## Which of the crystals with the wurtzite structure has the wanted effective hole mass

This entry looks for an effective hole mass of 1.171 mₑ, to within 0.030 mₑ, among 9 crystals with the wurtzite structure, calculating one candidate at a time with GLLB-SC in GPAW. Before these calculations, all crystal structures had been relaxed with PBEsol. From earlier runs, the minimum direct gap of each candidate is as follows.

| candidate | minimum direct gap (eV) |
|---|---|
| LiI | 7.351 |
| BeTe | 4.003 |
| BeO | 11.289 |
| BP | 3.326 |
| AlP | 3.928 |
| BeS | 7.045 |
| InP | 1.571 |
| MgS | 6.305 |
| GaP | 2.272 |

Guiding the choice: in earlier results for crystals with the wurtzite structure, those with a larger minimum direct gap mostly had a larger effective hole mass.

AlP is calculated first and gives 0.503 mₑ.

Since this falls short, a candidate with a larger minimum direct gap is chosen: BeO (11.289 eV), which returns 1.169 mₑ.

This is the crystal we were looking for, so the search stops here.